To find the thickness of a film with (11-20) faces that brings the surface energy of SrAlGa (P-6m2) to 1.107 J/m² within 0.006 J/m², a series of PET-MAD-S 1.6 calculations was run in UPET. Calculations are, however, available only at 4.4, 6.6, 8.7 and 10.9 Å, so the answer must be drawn from these settings alone.

Starting at 4.4 Å, one obtains 0.946 J/m². 6.6 Å is taken next, because the first run, made at the outermost setting, returned a value that was too low and so left only one direction open. The value at 6.6 Å is 1.071 J/m². The direction was correct and the distance insufficient. A run at 10.9 Å, further along, gives 1.119 J/m². Between 6.6 Å and 10.9 Å the target must be crossed, and so 8.7 Å is chosen next. The result is 1.105 J/m². As this is within the tolerance of the target, the search is complete, having required four runs in all.